Search over strain along [100] under uniaxial stress for a target uniaxial stress in MgZn4CdO6 (Cm)

This search aimed to find the strain along [100] under uniaxial stress that brings the uniaxial stress of MgZn4CdO6 (Cm) to 1.582 GPa, within 0.100 GPa. All runs used PBEsol in VASP. Runs were only possible at -1.5, -0.75, +0.75 and +1.5 %.

The first run, at -0.75 %, gave -0.700 GPa.

Because more stretching needs more tensile stress and the last result was too low, the next setting followed directly: +0.75 %. Its run gave 0.746 GPa.

The last two runs, joined by a straight line, pointed to about +1.62 %. The next run was at +1.5 %, the nearest available setting, and gave 1.514 GPa.

The value was within the tolerance, so we stopped after three runs.